Searching among crystals of space group I4/m for a crystal with a target density

The density is to be calculated with PBE in the unnamed plane-wave code, one crystal at a time, until one of 11 crystals of space group I4/m is found with a value of 12.4 g/cm³, within 0.7 g/cm³.

For every candidate, the mean atomic mass is known in advance:

```
candidate,mean atomic mass (u)
SiO2,20.03
SiSn4,100.58
Ir4Ru,173.99
FeCo4,58.32
Hf4Si,148.41
TaH4,37.00
RhIr4,174.36
Ta4Ge,159.29
CdS5,45.45
WMo4,113.53
ScAl4,30.58
```

For crystals of space group I4/m, earlier results suggest that the mean atomic mass and the density mostly rise together. Candidates with a higher mean atomic mass are therefore expected to have a higher density.

The first candidate is Ta4Ge, with a density of 14.8 g/cm³. The result lies above the target, which points to a lower mean atomic mass. The next candidate is Hf4Si, with 148.41 u, and it gives 12.1 g/cm³. With this the search is complete. This crystal meets the target of 12.4 g/cm³ within the tolerance.